Among 8 crystals of two elements, a crystal with a transverse speed of sound of 2.1 km/s, within 0.1 km/s, was sought. Candidates were calculated one after another using PET-OMAD-S in UPET. For each candidate, the mean atomic mass was known beforehand:

```json
[
  {"candidate": "Ga2O3 (R-3c)", "mean atomic mass (u)": 37.5},
  {"candidate": "ZnSe (rock salt)", "mean atomic mass (u)": 72.2},
  {"candidate": "GeTe (NiAs type)", "mean atomic mass (u)": 100.1},
  {"candidate": "HgTe (zinc blende)", "mean atomic mass (u)": 164.1},
  {"candidate": "PbBr2 (Pnma)", "mean atomic mass (u)": 122.3},
  {"candidate": "Li3As (Cu3Au type)", "mean atomic mass (u)": 23.9},
  {"candidate": "AgAu3 (Cu3Au type)", "mean atomic mass (u)": 174.7},
  {"candidate": "ZrHf3 (Imm2)", "mean atomic mass (u)": 156.7}
]
```

The choice was guided by earlier results for crystals of two elements: in most of them, a higher mean atomic mass came with a lower transverse speed of sound.

The first candidate was Ga2O3, with a transverse speed of sound of 3.8 km/s. The result was above the target, so the next candidate had a higher mean atomic mass. This was ZrHf3 (156.7 u), which gave 1.9 km/s. Since the last result fell short of the target, GeTe was tried next, as its mean atomic mass of 100.1 u was lower. It gave 2.1 km/s. The tolerance was met with this crystal, and the search ended.